Search over pressure for a specified volume per atom of Ga2AsP (R3m)

At what pressure does Ga2AsP (R3m) have a volume per atom of 20.55 Å³, within 0.02 Å³? This is determined by calculation, using LDA in CP2K. Runs are limited to 0, 0.5, 1, 1.5 and 2 GPa, and no intermediate settings are available.

A first calculation at 0 GPa yields 20.93 Å³. The value so far is too high. Since pressure lowers the volume per atom, the next setting is 0.5 GPa, on the side this indicates. It gives 20.80 Å³. A straight line through the last two runs suggests 1.46 GPa. The nearest setting that can be used is 1.5 GPa, giving 20.56 Å³. The value falls within tolerance, which concludes the search after three runs.

All calculations referred to above are set out below in the order performed.

\begin{tabular}{lr}
\hline
pressure (GPa) & volume per atom (Å³) \\
\hline
0 & 20.93 \\
0.5 & 20.80 \\
1.5 & 20.56 \\
\hline
\end{tabular}